# The pressure needed for a given density of MoP (WC type)

At which pressure does the density of MoP (WC type) reach 7.465 g/cm³, within 0.009 g/cm³? Calculations with vdW-DF-C09 in SIESTA 5.4.2 answer the question. Calculations are available only at 0, 2, 4 and 6 GPa.

At 0 GPa, the first calculation gives 7.344 g/cm³. The value found up to this point is too low. Pressure raises the density, so the search moves to 4 GPa, where the result is 7.469 g/cm³. Since the value is now within the tolerance, no further runs are needed. The search took two runs in all.